Using tblite with GFN1-xTB, we search for the strain along [001] under uniaxial stress at which Al3GaAs2P2 (Pm) has a volume per atom of 21.94 Å³, to within 0.01 Å³. Runs can be done at 0, +0.8, +1.6 and +2.4 %, but not at any setting in between or beyond.

A first calculation at +2.4 % yields 22.02 Å³. The value we have is too high, and we know that stretching a crystal usually gives it more volume. That points us to +0.8 %. This run gives 21.86 Å³. A straight line through the last two runs reaches the target at about +1.60 %. The nearest available setting is +1.6 %, which gives 21.94 Å³. That is close enough to the target of 21.94 Å³, so the search ends after three runs.